**Searching crystals of space group Fm-3m for a target density**

Goal: among 10 crystals of space group Fm-3m, one with a density of 1.72 g/cm³, within 0.20 g/cm³. Candidates run one by one with SevenNet-l3i5 in SevenNet. Candidates and their known mean atomic mass:

```
candidate  mean atomic mass (u)
Li3P                      12.95
Sr2TiMoO6                 41.51
Ba2YNbO6                  55.25
Ba2TiMoO6                 51.45
Sr2CdReO6                 56.99
Rb2HfI6                  123.43
Ca2TiMoO6                 32.00
NaRePb2O6                 71.96
ZrNbF6                    37.26
TaMo3                    117.20
```

For crystals of space group Fm-3m, earlier results link a higher mean atomic mass mostly to a higher density, which guides the next choice.

The first candidate, Sr2TiMoO6, gives 5.35 g/cm³. This is too high, so a crystal with a lower mean atomic mass is taken next: Ca2TiMoO6, whose mean atomic mass is 32.00 u. It gives 4.28 g/cm³. To bring the result down, Li3P was tried, having a lower mean atomic mass of 12.95 u. It gives 1.64 g/cm³. This is the crystal sought, found after three runs.